The question here is at which number of layers the electron affinity of CdH2O2 (P-3m1) reaches 2.590 eV, within 0.020 eV. We answer it with LDA calculations in GPAW 26.7.0. We took the structures as relaxed with r2SCAN+rVV10 and did not relax them again. The choice is limited to 1, 2, 3 and 4 layers. Runs at other settings are not possible.

The first run, at 4 layers, gives 2.719 eV. Because the first run already sat at the end of the range and came out too high, every remaining setting lies on one side of it. We therefore continued with 2 layers and obtained 2.588 eV. With this result inside the tolerance, the search is complete. It took two runs in total.